Among 14 crystals of space group P4/mmm, one with a longitudinal speed of sound of 6.2 km/s within 0.2 km/s is searched for. Each candidate is calculated in turn with PET-OMat-S using UPET 0.3.1.

Values of mean nearest-neighbour distance already calculated for the candidates are collected in the following table.

| candidate | mean nearest-neighbour distance (Å) |
|---|---|
| AlCu2Mo | 2.5712 |
| HfVCN | 2.1539 |
| CsSnI2Cl | 3.2306 |
| AlFe5Si4 | 2.3722 |
| AlTlSeS | 2.7988 |
| NbGaCo2 | 2.5413 |
| TiTaC2 | 2.2026 |
| CoRu | 2.5776 |
| Fe4CoNi5 | 2.4904 |
| Ti2AlCo | 2.6400 |
| SrLaFe2O5 | 2.1459 |
| ZnNi | 2.5179 |
| LaHfN2 | 2.4539 |
| In2Co | 2.6832 |

In choosing among the candidates, use is made of the observation that, for crystals of space group P4/mmm, a larger mean nearest-neighbour distance mostly goes with a lower longitudinal speed of sound.

First, Ti2AlCo is calculated. Its longitudinal speed of sound is 5.9 km/s. This is too low, so a crystal with a smaller mean nearest-neighbour distance is taken next: CoRu, with 2.5776 Å. It gives 6.1 km/s. This matches 6.2 km/s within the tolerance, so the search is concluded with this crystal.